### Searching sheets that contain antimony for a target electron affinity

We want to find, among 13 sheets that contain antimony, one with an electron affinity of 5.055 eV give or take 0.030 eV. Each candidate is calculated in turn using VASP with LDA. Each candidate's mean nearest-neighbour distance is known from previous calculations and is listed below.

```
candidate                   form  mean nearest-neighbour distance (Å)
BiSbSe3             single layer                                2.831
Sb4Se5S             single layer                                2.602
Sb2S3                   2 layers                                2.498
Sb2TeS2             single layer                                2.657
Sb2Te3                  2 layers                                3.008
Sb2TeSe2    parallel, Se over Te                                2.855
Sb8TeSe6S5          single layer                                2.616
Bi3SbTe6            single layer                                3.026
BiSb3Se6            single layer                                2.793
SnBiSbTe4           single layer                                3.040
SnSb2Te4            single layer                                3.024
Sb4Te3S3            single layer                                2.672
SbSBr               single layer                                2.738
```

For sheets that contain antimony, earlier calculations suggest that as mean nearest-neighbour distance rises, electron affinity tends to fall. The choice of the next candidate follows this trend.

Our first calculation is for Sb2TeS2, with a result of 4.689 eV. Since we fell short, the next choice is Sb2S3, with a smaller mean nearest-neighbour distance of 2.498 Å. Its result is 5.058 eV. That matches 5.055 eV within the tolerance, so this crystal is the one, found after two runs.